Using PBE0 in VASP, we determine at which pressure the minimum direct gap of ScNbO4 (P-4m2) comes to 4.34 eV, within 0.01 eV. Before these calculations, the structures had been relaxed with another method, PBEsol. The data set covers the settings 0, 3, 6 and 9 GPa and no others.

At 0 GPa, the starting point, the result is 4.24 eV. Run one used an extreme setting and fell short of the target. With only one direction left to try, 6 GPa came next and gave 4.31 eV. A linear estimate from the last two results puts the target near 8.6 GPa. We run the closest available setting, 9 GPa, and obtain 4.34 eV. This is within the tolerance, so the search ends here.